Using r2SCAN in the unnamed code, I calculate the density of 14 crystals of two elements one at a time until one reaches 5.6 g/cm³ within 0.3 g/cm³. The table below lists the mean atomic mass of each candidate, which is already known.

```
candidate    structure  mean atomic mass (u)
HgTe             I-4m2                 164.1
In2O3            P-3m1                  55.5
CaB6             Pm-3m                  15.0
Sc3F        Cu3Au type                  38.5
RbBr         CsCl type                  82.7
BaS            WC type                  84.7
MgO2              R-3m                  18.8
SiO2          P4_32_12                  20.0
Al3Cu       Cu3Au type                  36.1
GaN               Fmm2                  41.9
OsSe       zinc blende                 134.6
TiRh3       Cu3Au type                  89.1
TiH2            I4/mmm                  16.6
Zr2B              Pnnm                  64.4
```

Among crystals of two elements, a higher mean atomic mass has mostly gone with a higher density in earlier results, and this guides my choice.

1. For CaB6, the first candidate, the density comes out as 2.5 g/cm³.
2. Since this falls short, the next candidate should have a higher mean atomic mass. I choose Zr2B, at 64.4 u, and get 5.7 g/cm³.

With this crystal the search is complete after two runs.